Using VASP with r2SCAN, we screen 11 crystals of space group P6_3/mmc one by one for a transverse speed of sound of 1.5 km/s within 0.1 km/s. Known values of mean atomic mass for all candidates are given below.

\begin{tabular}{lr}
\hline
candidate & mean atomic mass (u) \\
\hline
BaAgAs & 106.71 \\
KTaO2 & 63.01 \\
La & 138.91 \\
SrO & 51.81 \\
Hf3AlC2 & 97.75 \\
Ge & 72.63 \\
WN2 & 70.62 \\
Cu & 63.55 \\
Sn & 118.71 \\
Si & 28.09 \\
GaN & 41.87 \\
\hline
\end{tabular}

The choice is guided by earlier results for crystals of space group P6_3/mmc: those with a higher mean atomic mass mostly have a lower transverse speed of sound. For KTaO2, the first candidate, the transverse speed of sound is 3.5 km/s. The result exceeds the target. Next is Sn, with a higher mean atomic mass of 118.71 u, which yields 2.1 km/s. The value is too high. La, with a higher mean atomic mass (138.91 u), gives 1.5 km/s. The target is reached by La, at 1.5 km/s.